## Selecting among crystals of space group Pm by Debye temperature

Which of 9 crystals of space group Pm has a Debye temperature of 329 K, within 10 K? The Debye temperature is calculated for one candidate at a time with MACE-MPA-0 in MACE 0.3.16. Earlier calculations give the volume per atom of every candidate. These values are collected in the following table.

```
candidate	volume per atom (Å³)
Al3GaP2N2	15.2
WPbO5	14.5
Lu4S3O3	18.4
Zr3HfSi2C2	14.6
Hf2NbNiSi4	15.4
Sc4GaInN6	11.4
Bi2SbAs5Te6	30.0
AlGaSbP	24.8
Zr3HfS8	20.8
```

Among crystals of space group Pm, a larger volume per atom has in earlier results mostly gone together with a lower Debye temperature. The search draws on this tendency.

1. A first calculation for Sc4GaInN6 gives a Debye temperature of 654 K.
2. Since the value is too high, the next candidate should have a larger volume per atom. For AlGaSbP (24.8 Å³), the result is 318 K.
3. The result falls short of the target. We therefore turn to Zr3HfS8, whose volume per atom of 20.8 Å³ is smaller. Its value is 323 K.

This lies within the tolerance. This crystal is the one that was sought.